Which of 13 crystals with the zinc-blende structure has a volume per atom of 10.3 Å³, within 1.0 Å³? The volume per atom is calculated with HSE06 in VASP, one candidate at a time. For guidance, the mean atomic mass of each candidate is given here.

| candidate | mean atomic mass (u) |
|---|---|
| LiH | 4 |
| AlAs | 51 |
| KI | 83 |
| AlP | 29 |
| NiO | 37 |
| BeSe | 44 |
| InAs | 95 |
| HgS | 116 |
| CdSe | 96 |
| AgCl | 72 |
| GaSb | 96 |
| GaP | 50 |
| PbS | 120 |

For crystals with the zinc-blende structure, earlier results show mean atomic mass and volume per atom mostly rising together. A higher mean atomic mass therefore points to a larger volume per atom.

1. Candidate one is HgS, at 26.2 Å³.
2. This is too high, so the next candidate has a lower mean atomic mass: AgCl, at 72 u. It gives 27.6 Å³.
3. The value of AgCl went the wrong way, so the mean atomic mass does not settle the result on its own. The search continues. Since the result lies above the target, AlP comes next, with a lower mean atomic mass of 29 u. Its value is 20.5 Å³.
4. Above the target. Next is LiH, whose mean atomic mass is lower at 4 u, giving 9.7 Å³.

This is the crystal the search was looking for.